The biaxial strain in the (0001) plane at which the band gap of Si3N4 (P31c) reaches 4.8 eV, within 0.1 eV, was determined by calculations with PBE in SIESTA. No runs can be made at settings other than -2.4, -1.2, 0, +1.2 and +2.4 %.

A value of 4.6 eV was obtained from the first run, at 0 %. Too low a value was obtained, and one run does not show which way to go. A second run at +1.2 % gave 4.3 eV.

A straight line through the last two results gives about -0.8 % for the target. The nearest available setting is -1.2 %, which gave 4.8 eV. This agrees with the target of 4.8 eV within the tolerance. In total, three runs were made.